Target: a density of 6.67 g/cm³ ± 0.01 g/cm³ for HfSiGe2O8 (Cmmm). Setting varied: strain along [010] under uniaxial stress. Method: MACE-MPA-0+D3(BJ), run in MACE 0.3.16. The accessible settings are limited to 0, +1.2, +2.4 and +3.6 %.

Starting at 0 %, the result is 6.80 g/cm³.

The result so far is too high. As stretching a crystal usually lowers its density, the search moves to +1.2 %, which yields 6.73 g/cm³.

Drawing a straight line through the last two results puts the target near +2.2 %. The run at +2.4 %, the nearest setting, gives 6.67 g/cm³.

The target 6.67 g/cm³ is met within the tolerance, and the search ends.